Task: among 12 crystals that contain magnesium, identify one whose band gap is 2.515 eV to within 0.100 eV. The band gap is obtained with WC calculations in FLEUR, one crystal at a time. All structures were first relaxed using r2SCAN.

The table gives the known mean atomic mass of each candidate.

| candidate | mean atomic mass (u) |
|---|---|
| Ca2MgWO6 (Fm-3m) | 38 |
| MgMn6Sn6 (P6/mmm) | 82 |
| Mg4AsCl5 (P-62m) | 35 |
| Mg4Pd (Ccce) | 41 |
| MgNiSb (half-Heusler) | 68 |
| Li2MgSnS4 (Pc) | 36 |
| MgHfN2 (R-3m) | 58 |
| MgCdSi2P4 (I-4) | 40 |
| MgZn3O4 (Amm2) | 36 |
| MgCdTe2 (P-3m1) | 98 |
| Mg4TeSe3 (Pm-3m) | 58 |
| Lu3MgO (Pm-3m) | 113 |

For crystals that contain magnesium, earlier results show the band gap is mostly smaller where the mean atomic mass is higher. That points the way. We begin with MgHfN2, which gives 1.096 eV. Too low, so Mg4AsCl5 is tried next, with its lower mean atomic mass of 35 u. Result: 2.529 eV. That matches the target within the tolerance, and the search is complete after two runs.